Which strain along [010] under uniaxial stress brings Ge2N2O (Cmc2_1) to the desired transverse strain

I looked for the strain along [010] under uniaxial stress at which Ge2N2O (Cmc2_1) has a transverse strain of 0.172 %, allowing 0.020 % either way, using LDA in VASP 6.6.1. Please keep in mind that the runs are restricted to -2, -1, +1 and +2 %.

A first run at -2 % gave a value of 0.246 %. It is known that a crystal that is stretched in one direction usually shrinks across it. As the value was too high, the next run used +1 %, and the result was -0.145 %. A linear estimate based on the last two runs gives about -1.4 %, so I took the nearest available setting, -1 %. It gave 0.130 %. No setting meets the requirement. The target of 0.172 % lies between the results for -2 % and -1 %, which are neighbouring settings, but neither result is within the tolerance. The closer of the two is -1 %, with 0.130 %. A straight line between the two results reaches 0.172 % at about -1.4 %.